### Progress report: pressure and the minimum direct gap of GeO2 (rutile)

I am looking for the pressure at which the minimum direct gap of GeO2 (rutile) comes to 2.48 eV (within 0.03 eV), using r2SCAN in GPAW 26.7.0. Runs are possible only at 0, 3, 6, 9 and 12 GPa, so the answer has to come from these settings.

My first calculation was at 0 GPa. The result is 2.35 eV. First run: extreme setting, value too low. Remaining settings lie on one side. Run at 6 GPa gives 2.64 eV. Fitting a line to the last two runs puts the target at about 2.7 GPa, so I went to 3 GPa as the nearest setting. It gives 2.50 eV. With that, the target of 2.48 eV is met within the tolerance, after three runs in total.